The search determines the pressure at which the volume per atom of Mg2SiO4 (Pnma) reaches 10.028 Å³ to within 0.020 Å³, using PBEsol calculations in VASP. The computed data cover only the settings 0, 1.5, 3, 4.5 and 6 GPa.

The search starts at 3 GPa, with 10.135 Å³. The value so far is too high. Since pressure lowers the volume per atom, the next run uses 4.5 GPa, which gives 10.028 Å³. The target of 10.028 Å³ is thus met within the tolerance.